## Searching crystals of space group P4/mmm for a target transverse speed of sound

This section identifies which of 16 crystals of space group P4/mmm has a transverse speed of sound of 2.986 km/s, within 0.100 km/s. We calculated candidates one by one with PBEsol in SIESTA. For each candidate, the volume per atom is known from earlier calculations, as shown in the following table.

| candidate | volume per atom (Å³) |
|---|---|
| BaSrAsCl | 31.77 |
| Na2BrCl | 24.27 |
| BaSrSbCl | 35.58 |
| MgSnS2 | 21.23 |
| Sn2TeS | 28.23 |
| BaSrBiCl | 36.72 |
| ZrHfN2 | 11.67 |
| MgZnSe2 | 19.84 |
| Ba2ZrTaO6 | 14.07 |
| MgZnO2 | 9.59 |
| NiCu6Pt | 11.64 |
| CrWO6 | 12.73 |
| BaSrPCl | 30.40 |
| TiAl | 15.88 |
| Nb2SiN | 13.68 |
| Li2MgBi | 20.96 |

For crystals of space group P4/mmm, earlier results show that the transverse speed of sound is mostly lower where the volume per atom is larger. The search made use of this.

The first calculation, for CrWO6, gives 4.703 km/s. To lower the result, we chose Sn2TeS, whose volume per atom is larger (28.23 Å³). This gives 2.274 km/s. A linear estimate places the target near a volume per atom of 23.69 Å³. The closest remaining candidate is Na2BrCl, with 24.27 Å³, which gives 2.230 km/s. The result for Na2BrCl moved away from the target, against the rule of thumb. The volume per atom is not all that counts. To raise the result, we chose TiAl, whose volume per atom is smaller (15.88 Å³). This gives 4.274 km/s. A straight line through the last two results puts the target at a volume per atom of about 21.17 Å³. Of the remaining candidates, MgSnS2 comes nearest (21.23 Å³). It gives 3.033 km/s. It is therefore the crystal we were looking for. The search took five runs.